Finding the biaxial strain in the (001) plane that gives KSbS2 (C2/c) a chosen band gap

For KSbS2 (C2/c), we search for the biaxial strain in the (001) plane that gives a band gap of 1.98 eV, within 0.01 eV, using HSE06@PBE as implemented in GPAW 26.7.0. Before these calculations, the crystal structures are relaxed with PBEsol. We compute this quantity only at -2, -1, 0, +1 and +2 %.

The first run, at +2 %, gives 2.13 eV. Because the first run sits at an extreme setting and its value exceeds the target, every remaining candidate lies on one side. The next run uses 0 % and yields 2.03 eV. Drawing a straight line through the two latest results places the target at about -1.0 %. At the nearest setting, -1 %, we find 1.98 eV. This run satisfies the tolerance and completes the search.